# Selecting among crystals of three elements by formation energy

The question here is which of 11 crystals of three elements has a formation energy of -2.936 eV/atom, within 0.070 eV/atom, with the formation energy calculated for one candidate at a time at the PBEsol level in the unnamed plane-wave code.

As a starting point, the mean nearest-neighbour distance of every candidate is available from earlier calculations, and these values are given in the following table.

| candidate | structure | mean nearest-neighbour distance (Å) |
|---|---|---|
| Nb3Co2Cu | P4/mmm | 2.6454 |
| ZrRuN2 | P4/mmm | 2.2015 |
| CaNi2P2 | I4/mmm | 2.3967 |
| ZrVO4 | Pc | 1.8981 |
| AlGa3P4 | R3m | 2.3569 |
| Zr4CN2 | I-4m2 | 2.2461 |
| ZrHf3Mo8 | R3m | 2.8022 |
| Th3YN4 | Pm-3m | 2.5358 |
| In3Ag5O4 | Cm | 2.0857 |
| AgIrW2 | Pmm2 | 2.7526 |
| Ag5PBr2 | R-3m | 2.6345 |

Earlier results for crystals of three elements point to a common trend: where the mean nearest-neighbour distance is larger, the formation energy is mostly higher as well. This relation guided the choice of candidates.

Beginning with AlGa3P4, one obtains a formation energy of -0.451 eV/atom. Because the last value is too high, ZrVO4 is chosen next for its smaller mean nearest-neighbour distance of 1.8981 Å, yielding -2.919 eV/atom. As this result meets the target within the tolerance, this crystal is the one being looked for, and the search was complete after two runs.